### Selecting a crystal by minimum optical phonon frequency from a set of crystals of space group P3m1

In this exercise we search among 10 crystals of space group P3m1 for one whose minimum optical phonon frequency is 28.8 cm⁻¹ within 2.0 cm⁻¹. Each candidate is calculated in turn with PBEsol in VASP. The volume per atom of every candidate is already known from earlier calculations, and the values are collected in the following table.

```
candidate,volume per atom (Å³)
Al3SbP2,23.155
AlGaAsP,21.501
BaTiSe3,26.122
Cd3Te2Se,32.169
Zn3Cd3SeS5,22.470
YAl2GaN4,12.352
NaLi5As2,17.248
TaSn2B,20.316
GaAl3N4,10.690
In3P2N,21.901
```

Earlier results for crystals of space group P3m1 show that volume per atom and minimum optical phonon frequency mostly move in opposite directions, so that a larger volume per atom tends to go with a smaller value of minimum optical phonon frequency. We use this to guide the choice among the candidates. Beginning with GaAl3N4, we find 129.7 cm⁻¹. Since the result is too high, we choose Cd3Te2Se, whose volume per atom of 32.169 Å³ is larger. The calculation gives 27.6 cm⁻¹. The result meets the condition, so this is the crystal sought, found after two runs.